Among 12 crystals of space group Cm that contain oxygen, I wanted to find one with a Debye temperature of 334.01 K, allowing 10.00 K. Rather than calculating all of them, I computed the Debye temperature with PET-OMat-S in UPET 0.3.1 for one candidate after another.

From earlier calculations, the volume per atom of each candidate is already known. I list these values in the following table.

```
candidate   volume per atom (Å³)
IrRuW2O10                 13.509
Ta3SbN4O4                 13.813
HfW2SnN4O4                14.160
Ta3NbN4O4                 13.811
Ta2NbAsO10                13.226
Sc2FeSbO6                 16.603
TaAl2SbO8                 12.125
Sc2FeBiO6                 17.975
TaNbAl2O8                 12.151
MgMnO2                    13.245
TaVAl2O8                  11.608
CdCu3O4                   12.745
```

For crystals of space group Cm that contain oxygen, previous results indicate that the Debye temperature is mostly lower when the volume per atom is larger. This tells me which candidate to take next.

The first candidate is Sc2FeBiO6, with a Debye temperature of 302.40 K.

This is too low, so I turned to a crystal with a smaller volume per atom: Sc2FeSbO6, whose volume per atom is 16.603 Å³. It gives 340.45 K.

With this, I have found the crystal sought. The search took two runs.